I ask which of 11 films with (0001) faces has an ionisation energy of 5.7 eV, within 0.1 eV, and calculate the ionisation energy one candidate at a time with HSE06@PBE in GPAW. The structures used here had been relaxed beforehand with LDA, a different method.

Earlier calculations give the band gap for each candidate, as summarised below.

```
candidate,crystal structure,film,band gap (eV)
Si3N4(0001),P6_3/m,4.3 Å,2.67
GaP(0001),R-3m,6.3 Å,2.21
Si15P2N18(0001),–,"7 Å, P at the surface",2.78
Ag3AuS2(0001),R32,11.0 Å,1.79
Si15Sb2N18(0001),–,"7 Å, Sb at the surface",2.35
LuAl3O6(0001),–,"9 Å, Lu at the surface",2.13
LiNbO3(0001),–,"9 Å, Li at the surface",5.99
SrCd2Sn3O9(0001),–,"15 Å, Sr at the surface",3.23
Al2O3(0001),R-3c,12.9 Å,6.45
MgCd2Sn3O9(0001),–,"15 Å, Mg at the surface",3.30
GaInO3(0001),R-3,9.3 Å,3.59
```

I guide the selection by a trend seen in earlier results for films with (0001) faces: a larger band gap mostly comes with a higher ionisation energy.

A first calculation for Si3N4(0001) yields 6.7 eV. The result exceeds the target. I therefore choose LuAl3O6(0001), whose band gap is smaller at 2.13 eV, and obtain 3.3 eV. Following a straight line through the last two results, the target should lie near a band gap of 2.51 eV. The closest remaining candidate, Si15Sb2N18(0001) at 2.35 eV, gives 5.7 eV. The value agrees with 5.7 eV within the tolerance, so this crystal is the answer to the search.